Out of 12 crystals that contain rhodium, we want the one with a maximum lasting d-shell moment of 1.4 μB, give or take 0.1 μB. Each candidate gets its own PBEsol+DMFT run in w2dynamics. Before these runs, the structures had already been relaxed, using PBEsol. DMFT describes the paramagnet at 600 K. Here is what earlier calculations give for the maximum instantaneous d-shell moment of each candidate.

| candidate | structure | max. instantaneous moment of a d shell (μB) |
|---|---|---|
| LaRh2Ge2 | I4/mmm | 1.2 |
| CoRh | Amm2 | 1.7 |
| MnInNiRh | Pmmm | 3.9 |
| MnCoRhGe | F-43m | 3.8 |
| TiMnRhGe | F-43m | 1.8 |
| Li2GaRh | F-43m | 1.1 |
| Zr3Al3PdRh2 | P-62m | 1.2 |
| MnAlNiRh | Pmmm | 3.8 |
| RhAsTe | P2_13 | 1.2 |
| Fe7RhRe4Si4 | P-43m | 2.0 |
| Co2NiRh | Pmm2 | 1.7 |
| FeRh2Se4 | P-1 | 2.0 |

Earlier results for crystals that contain rhodium show a pattern. Those with a larger maximum instantaneous d-shell moment mostly have a larger maximum lasting d-shell moment. We use that to pick the next candidate.

Start with Zr3Al3PdRh2. It comes out at 0.0 μB.

Below target. Next is Fe7RhRe4Si4, whose maximum instantaneous d-shell moment is larger, at 2.0 μB. We get 1.4 μB.

That is close enough to 1.4 μB. We are done after two runs.